We want a crystal with a surface energy of 1.5 J/m², within 0.1 J/m², from a list of 10 films with (10-10) faces. Method: MACE-MPA-0, program: MACE 0.3.16, one candidate per run. For a start, here is the mean nearest-neighbour distance of each candidate from earlier calculations.

| candidate | crystal structure | film | mean nearest-neighbour distance (Å) |
|---|---|---|---|
| MnSb(10-10) | NiAs type | 6.9 Å | 2.712 |
| Pt2Ge(10-10) | P-62m | 11.7 Å | 2.496 |
| CoPd(10-10) | NiAs type | 6.9 Å | 2.533 |
| TaVC2(10-10) | R-3m | 3.5 Å | 2.056 |
| BP(10-10) | wurtzite | 11.1 Å | 1.918 |
| TaN(10-10) | P-62m | 10.6 Å | 2.005 |
| MgAlAu2(10-10) | P6_3/mmc | 3.8 Å | 2.694 |
| CdSe(10-10) | wurtzite | 7.6 Å | 2.625 |
| ScTe(10-10) | NiAs type | 7.0 Å | 2.898 |
| AlCu(10-10) | R-3m | 4.0 Å | 2.493 |

Earlier work on films with (10-10) faces suggests a rule of thumb: where the mean nearest-neighbour distance is larger, the surface energy is mostly lower. We follow it here. Starting with MgAlAu2(10-10): 1.1 J/m². Too low, so we chose CoPd(10-10), with a smaller mean nearest-neighbour distance of 2.533 Å. It gives 1.5 J/m². This is the crystal we were looking for, found after two runs.